At which share of N replaced by C does the lattice parameter b of ScAl2Ga3N6 (Cm) come to 3.203 Å, within 0.001 Å? This question is answered here with r2SCAN calculations in VASP 6.6.1. Only the settings 0, 5.56, 8.33 and 16.67 % were available for the runs.

I started with a run at 8.33 %, which gives 3.200 Å. The result is below the target, but with only one run it is not clear in which direction to change the setting, so I ran a second calculation at 0 %, giving 3.212 Å.

From a linear estimate based on the last two runs, the target should be reached at about 6.2 %. Running at the nearest available setting, 5.56 %, gives 3.203 Å. This meets the target of 3.203 Å within the tolerance, which brought the search to an end.